**Finding a wanted ionisation energy among films that contain selenium**

This section searches 8 films that contain selenium for a crystal with an ionisation energy of 8.04 eV, allowing a deviation of 0.05 eV. Calculations with HISS+SOC in the unnamed plane-wave code are carried out for one candidate after another. All structures had first been relaxed using HSE06, and these calculations start from the relaxed geometries. The table below lists the band gap of each candidate, taken from earlier calculations.

<table>
<tr><th>candidate</th><th>crystal structure</th><th>film</th><th>band gap (eV)</th></tr>
<tr><td>ScInSe2(11-20)</td><td>R3m</td><td>3.8 Å</td><td>2.9</td></tr>
<tr><td>Ag2SnTe2Se(010)</td><td>Cmc2_1</td><td>20.1 Å</td><td>1.0</td></tr>
<tr><td>Bi2SeO6(110)</td><td>Ccce</td><td>8.0 Å</td><td>4.2</td></tr>
<tr><td>SrAgBiSe3(010)</td><td>P2_1/m</td><td>6.3 Å</td><td>1.3</td></tr>
<tr><td>GaCdSbSe(11-20)</td><td>R3m</td><td>10.8 Å</td><td>1.9</td></tr>
<tr><td>Mg2ZnSe2S(100)</td><td>Cmc2_1</td><td>6.2 Å</td><td>3.9</td></tr>
<tr><td>Ag2SnSeS2(100)</td><td>Cmc2_1</td><td>12.2 Å</td><td>2.3</td></tr>
<tr><td>Zn4CdTeSe4(11-20)</td><td>R3m</td><td>4.1 Å</td><td>3.5</td></tr>
</table>

Earlier results for films that contain selenium show that those with a larger band gap mostly have a higher ionisation energy. This guides the choice of candidates.

The search begins with GaCdSbSe(11-20), and the calculation gives 5.51 eV.

The value falls short of the target. The next choice is Bi2SeO6(110), which has a larger band gap of 4.2 eV, and the calculation gives 8.06 eV.

This crystal meets the target of 8.04 eV within the tolerance, and the search ends after two runs.